## Screening films with (100) faces by work function

We search 12 films with (100) faces for a work function of 4.832 eV. The tolerance is 0.030 eV. Candidates are calculated one at a time with PBE in VASP. The mean nearest-neighbour distance of every candidate is known from earlier calculations. Here they are.

| candidate | crystal structure | film | mean nearest-neighbour distance (Å) |
|---|---|---|---|
| Ni5Pd(100) | C2/m | 12.4 Å | 2.4929 |
| TiPt(100) | Pmma | 9.3 Å | 2.6785 |
| CuAgAu2Sn2(100) | Immm | 8.1 Å | 2.7249 |
| TiTaSi2(100) | Immm | 7.1 Å | 2.5698 |
| LiFeAs(100) | P4/nmm | 7.6 Å | 2.4107 |
| FeNi6(100) | C2/m | 12.4 Å | 2.4531 |
| GaNi2Bi(100) | Pmn2_1 | 6.1 Å | 2.4691 |
| TaWN2(100) | Imm2 | 8.8 Å | 2.1413 |
| Al2Cu(100) | I4/mcm | 12.1 Å | 2.5230 |
| Co2ReWP2(100) | Pmn2_1 | 5.7 Å | 2.2625 |
| Sn3Se2O4(100) | – | 7 Å, Se at the surface | 2.1945 |
| Ir5Se2O8(100) | – | 11 Å, Se at the surface | 2.0292 |

For films with (100) faces, mean nearest-neighbour distance and work function tend to move in opposite directions. A larger mean nearest-neighbour distance mostly means a smaller work function. This trend steers the search.

Starting with Al2Cu(100), we obtain 4.373 eV.

We are below the target. We pick a crystal with a smaller mean nearest-neighbour distance. That is Sn3Se2O4(100), with 2.1945 Å, and it gives 4.815 eV.

The target was 4.832 eV. This crystal meets it, so the search stops here.